Out of 10 films with (11-20) faces, I wanted one whose ionisation energy came to 5.05 eV within 0.04 eV. I ran SCAN calculations in GPAW, one candidate after another. Before these runs, the structures had already been relaxed with PBEsol.

I started from the band gap values that earlier calculations had produced for the candidates:

| candidate | crystal structure | film | band gap (eV) |
|---|---|---|---|
| Al2GaAs2P(11-20) | P3m1 | 4.0 Å | 2.15 |
| AlBPN(11-20) | R3m | 9.5 Å | 1.35 |
| Cd2SeS(11-20) | P3m1 | 8.4 Å | 2.10 |
| AlGaSbP(11-20) | P3m1 | 12.3 Å | 0.93 |
| Al2GaAsP2(11-20) | P3m1 | 7.8 Å | 1.47 |
| Al2GaAs3(11-20) | P3m1 | 8.0 Å | 1.32 |
| GaBP2(11-20) | P3m1 | 7.0 Å | 1.17 |
| GeTe(11-20) | R3m | 12.5 Å | 0.58 |
| GaTlAsP(11-20) | R3m | 6.2 Å | 0.55 |
| Si2Ge(11-20) | P-3m1 | 3.9 Å, H-capped | 2.34 |

Among films with (11-20) faces, earlier results showed band gap and ionisation energy mostly rising together: a larger band gap usually meant a higher ionisation energy. This guided the choice.

1. My first pick was GaBP2(11-20), with a result of 5.41 eV.
2. Since the value was too high, I went for GeTe(11-20), with a smaller band gap of 0.58 eV. It came out at 4.75 eV.
3. Joining the last two results with a straight line gave about 0.85 eV for the band gap needed. I picked AlGaSbP(11-20) (0.93 eV), the nearest one left, and got 4.92 eV.

After three runs, I stopped the search with nothing found. The target was 5.05 eV. The results and the search rule put the wanted band gap between 0.93 eV and 1.17 eV, and no candidate left untried had a band gap there. The nearest we got was AlGaSbP(11-20), with 4.92 eV.